Using UPET with PET-OMAD-S, a series of runs is made to locate the biaxial strain in the (100) plane at which the density of HfWO5 (Cm) matches 7.442 g/cm³ to within 0.006 g/cm³. Calculations can be run only at the following settings: -0.5, 0, +0.5 and +1 %.

The search begins at +0.5 %, where the value is 7.394 g/cm³. It is known that stretching a crystal usually lowers its density. With the present value too low, the search therefore moves to −0.5 %, which returns 7.476 g/cm³. Fitting a straight line to the last two results puts the target at roughly −0.09 %. The closest setting that can be used is 0 %, and it gives 7.440 g/cm³. The target is reached to within tolerance, and the search ends.